### Finding the share of Zr replaced by Ta that gives Zr6NiGe2 (P-62m) a target formation energy

At which share of Zr replaced by Ta does the formation energy of Zr6NiGe2 (P-62m) reach −0.31 eV/atom, within 0.01 eV/atom? We answer this with PBEsol calculations in VASP 6.6.1. We can only run the calculation at the following settings: 0, 33.3, 50, 83.3 and 100 %.

We start at 83.3 % and obtain −0.33 eV/atom. The result falls short of the target. To see which way to go, we make a second run at 50 %, giving −0.36 eV/atom. That moved us away from the target. The next run is at 100 %, on the other side, and gives −0.31 eV/atom. This matches the target of −0.31 eV/atom within the tolerance, so the search stops after three runs.